The aim is to find the biaxial strain in the (001) plane at which TiN (rock salt) has a mean nearest-neighbour distance of 2.116 Å (within 0.001 Å), using PBE calculations carried out with Quantum ESPRESSO 7.5. Only the settings 0, +0.75, +1.5 and +2.25 % were accessible in the calculations.

The search begins at 0 %, where the result is 2.124 Å.
The first run was made at one end of the available range, and its result was too high. Only settings on one side of it therefore remain, and the next run uses +0.75 %, which gives 2.116 Å.
The result meets the target of 2.116 Å within the tolerance, which ends the search.